For ZrW2 (cubic Laves), find the biaxial strain in the (001) plane that gives a mean nearest-neighbour distance of 2.83 Å, within 0.01 Å. Method PBE, program Quantum ESPRESSO. Settings other than -3.6, -2.4, -1.2 and 0 % cannot be run.

Beginning at -3.6 %: 2.77 Å. Stretching a crystal usually moves its atoms apart. With the value too low, this points to -2.4 %, which gives 2.80 Å.

The last two points, joined by a straight line, give about -1.2 %. Closest available is -1.2 %, giving 2.83 Å. Done: -1.2 % gives 2.83 Å, close enough to 2.83 Å, in three runs.

All runs above are tabulated here in order of execution.

\begin{tabular}{lr}
\hline
strain (\%) & mean nearest-neighbour distance (Å) \\
\hline
-3.6 & 2.77 \\
-2.4 & 2.80 \\
-1.2 & 2.83 \\
\hline
\end{tabular}